Finding the biaxial strain in the (001) plane at which VCo3N (Pm-3m) reaches the wanted volume per atom

The question was what biaxial strain in the (001) plane brings the volume per atom of VCo3N (Pm-3m) to 10.623 Å³, give or take 0.010 Å³. I searched for the answer with PBE in Quantum ESPRESSO 7.5. Any run I do has to be at one of 0, +0.5, +1 and +1.5 %, as no other settings are possible.

Starting at +1.5 %, I got a value of 10.758 Å³. The value so far was too high. Since stretching a crystal usually gives it more volume, I knew which side to go to, and the next run at +1 % gave 10.688 Å³. From a linear estimate based on the last two results, the target should lie near +0.54 %. I ran the closest available setting, +0.5 %, and got 10.616 Å³. That falls within the tolerance, so I did not need further runs. It took three runs in all.

Below are all the runs I just described, in the order I made them.

| strain (%) | volume per atom (Å³) |
|---|---|
| 1.5 | 10.758 |
| 1 | 10.688 |
| 0.5 | 10.616 |